### Searching crystals of four elements for a wanted minimum direct gap

The goal is to find, among 8 crystals of four elements, one with a minimum direct gap of 2.866 eV to within 0.050 eV. We compute the minimum direct gap candidate by candidate, using TPSSh in VASP 6.6.1.

Already known for each candidate is its mean atomic mass, shown below.

```
candidate   structure  mean atomic mass (u)
AlCd2AgTe4      I-42m                108.76
AlCd2AgSe4      I-42m                 84.44
CaAlAsO        P6_3mc                 39.50
CaInAsO        P6_3mc                 61.45
YInCO          P6_3mc                 57.93
BeCdSi2As4        I-4                 59.66
YAlCO          P6_3mc                 35.97
AlCd2AgS4       I-42m                 60.99
```

Here is what guides the choice: among crystals of four elements, a higher mean atomic mass mostly goes with a smaller minimum direct gap, going by earlier results. Starting with AlCd2AgSe4, we get a minimum direct gap of 1.607 eV. The result lies below the target. The next candidate therefore has a lower mean atomic mass, namely YAlCO at 35.97 u, and gives 2.848 eV. So this is the crystal we were looking for.